Which of 13 crystals that contain molybdenum has a formation energy of −1.136 eV/atom, within 0.030 eV/atom? Candidates are calculated one after another with r2SCAN+D3(BJ) in VASP. Below, the candidates appear with their mean atomic mass, which is known in advance.

| candidate | mean atomic mass (u) |
|---|---|
| Mo4TeSe7 (Cm) | 88.68 |
| MoO2 (Fd-3m) | 42.65 |
| W3MoSeS7 (P3m1) | 79.24 |
| ZrHfMo2S8 (Pm) | 59.84 |
| Mo4TeSe3S4 (Pm) | 73.05 |
| Nb2WMoSe8 (Pmm2) | 91.45 |
| NbMoS4 (Cm) | 52.85 |
| Mo2TeS3 (Cm) | 69.28 |
| NbW2MoS8 (P3m1) | 67.75 |
| TaMoS4 (P-3m1) | 67.52 |
| W2Mo2Te5S3 (Pm) | 107.81 |
| MoS3 (P4/ncc) | 48.03 |
| ReMoTe4 (Cm) | 132.09 |

Within crystals that contain molybdenum, earlier results link a higher mean atomic mass to a higher formation energy in most cases, which guides the choice of candidates.

1. For Mo4TeSe3S4, the first candidate, the calculation gives −0.828 eV/atom.
2. With the result too high, NbMoS4 is chosen for its lower mean atomic mass of 52.85 u. It returns −1.156 eV/atom.

This crystal matches the target of −1.136 eV/atom and is the one that was looked for. The search ends after two runs.